Target for WMoSeS3 (P3m1): a density of 7.36 g/cm³, within 0.02 g/cm³. I vary the pressure and calculate each setting with PBE+D3(BJ) in GPAW. Runs are possible at 0, 1, 2 and 3 GPa only, so I have to work with those points.

Starting point: 0 GPa, giving 7.04 g/cm³. Pressure raises the density. With the current value too low, that points me to 2 GPa, and the run there gives 7.27 g/cm³.

Drawing a straight line through the last two results, I expect the target near 2.8 GPa. I run the closest setting, 3 GPa, and get 7.37 g/cm³. The result matches the target of 7.36 g/cm³ closely enough, so I end the search.